# Selecting crystals that contain tin by their effective hole mass

The aim was to find which of 10 crystals that contain tin has an effective hole mass of 0.6 mₑ, within 0.1 mₑ. Candidates were calculated one after another using LAK in VASP. The geometries come from an earlier relaxation with r2SCAN. Earlier calculations provide the band gap for every candidate. These values are given in the following table.

```
candidate          band gap (eV)
SrAl2SnO6 (I-42m)          1.728
Ca2HfSnO6 (C2/m)           5.126
SiGeSn2O8 (Pmmn)           2.762
SnAsPS6 (R3)               0.674
Si2Ge3Sn (Pmn2_1)          0.457
SiGeSn2O8 (Pmmm)           2.575
Si11Sn (Cm)                0.528
Si4Ge5Sn (Cm)              0.800
SnC (P6_3mc)               1.451
HfSn3Se4S4 (R3m)           0.831
```

Earlier results for crystals that contain tin show that those with a larger band gap mostly have a larger effective hole mass. This trend guides the choice of candidates. We started with SiGeSn2O8 (Pmmn), which gave 1.5 mₑ. To lower the result, the next candidate needed a smaller band gap. HfSn3Se4S4, with 0.831 eV, gave 0.6 mₑ. It is therefore the crystal that was looked for. The search required two runs.